The question: which of 11 crystals that contain oxygen has a refractive index of 2.15, within 0.03? We calculate the refractive index with LDA in the unnamed plane-wave code, one candidate at a time. The geometries come from an earlier relaxation with PBEsol.

For reference, these are the band gaps of the candidates from earlier calculations.

```
candidate           band gap (eV)
SiO2 (P4_12_12)               5.4
MgZnO2 (R-3m)                 2.3
SiO2 (Pbcn)                   5.6
ZnCdC2O6 (R-3)                3.2
CaZnC2O6 (R-3)                4.0
Sr3V2O8 (R-3m)                3.6
TiO2 (Pbcn)                   2.6
Li2TaNbO6 (R3)                3.5
SrTiO3 (Amm2)                 1.8
GeO2 (Pbcn)                   1.9
Ba3BPO3 (P6_3/mmc)            1.2
```

Earlier results for crystals that contain oxygen show that those with a larger band gap mostly have a lower refractive index. We use this to guide the choice.

First up is SiO2 (Pbcn), with a refractive index of 1.88.

Below the target, so we choose CaZnC2O6, whose band gap of 4.0 eV is smaller, and obtain 1.77.

For CaZnC2O6, the value went the wrong way despite the rule of thumb. Clearly the band gap does not decide everything, and the search continues. Since the result is below the target, we pick MgZnO2, with a smaller band gap of 2.3 eV. Result: 2.04.

By a linear estimate, the target should sit at a band gap near 1.6 eV. So we try SrTiO3, whose band gap of 1.8 eV is closest, and obtain 2.50.

Drawing a straight line through the two latest results, we expect the target near a band gap of 2.2 eV. We take GeO2 (1.9 eV) and get 2.14.

This crystal meets the target, and we stop after five runs.